# Searching among crystals that contain boron for a given formation energy

The task is to find which of 10 crystals that contain boron has a formation energy of −0.5722 eV/atom, within 0.0300 eV/atom. The formation energy is calculated with LDA in CP2K 2026.2, one candidate at a time.

Previous calculations provide the volume per atom for all candidates. They are shown in the table that follows.

| candidate | structure | volume per atom (Å³) |
|---|---|---|
| AlIn2B3N6 | P3m1 | 10.61 |
| Al3B3SbN5 | Amm2 | 12.12 |
| AlGaBN3 | P3m1 | 9.06 |
| Ga2B2AsN3 | Pmm2 | 13.48 |
| B3AsN2 | P-6m2 | 11.86 |
| InBAs2 | P3m1 | 19.81 |
| B6SbN5 | P-62m | 10.51 |
| InBAsP | P3m1 | 18.71 |
| Cr3TlB4 | Pmmm | 9.45 |
| AlB2As3 | P-6m2 | 17.21 |

Within crystals that contain boron, earlier results show a larger volume per atom mostly paired with a higher formation energy, and this is what guides the choice here.

First we calculate InBAs2, which gives 0.2789 eV/atom. This is too high, so the next candidate should have a smaller volume per atom: Al3B3SbN5, with a volume per atom of 12.12 Å³. It gives −0.5703 eV/atom. The result meets the target of −0.5722 eV/atom within the tolerance, and this crystal is the one sought.